I want the thickness of a film with (11-20) faces at which the density of states near the Fermi level of LuZrHf2 (P-6m2) reaches 1.209 states/eV per atom, within 0.020 states/eV per atom. I calculate it with PBEsol in GPAW 26.7.0. I can only run the calculation at 4.8, 6.4, 8.1 and 9.7 Å.

First run, at 9.7 Å: 1.101 states/eV per atom.

I started at one end of the available settings and the value was too low. Every remaining setting lies on one side. With 8.1 Å the value is 1.180 states/eV per atom.

The last step went the right way, only not far enough. At 6.4 Å the result is 1.221 states/eV per atom.

That meets the target of 1.209 states/eV per atom, and I end the search.

I collect all runs in the table below, earliest first.

| thickness (Å) | DOS within 0.2 eV of the Fermi level (states/eV per atom) |
|---|---|
| 9.7 | 1.101 |
| 8.1 | 1.180 |
| 6.4 | 1.221 |